Target: a lattice parameter a of 22.7340 Å within 0.0300 Å for Cd5HgTe6 (C2/m). Variable: pressure. Calculations: PBE, CP2K. Runs can be made only at 0, 1, 2, 3 and 4 GPa.

First result, at 1 GPa, is 22.5360 Å. The value so far is too low. Since pressure usually shortens the lattice parameters, the next setting is 0 GPa, on the side this indicates. It gives 22.7295 Å. That meets the target of 22.7340 Å within the tolerance, so no further run is needed.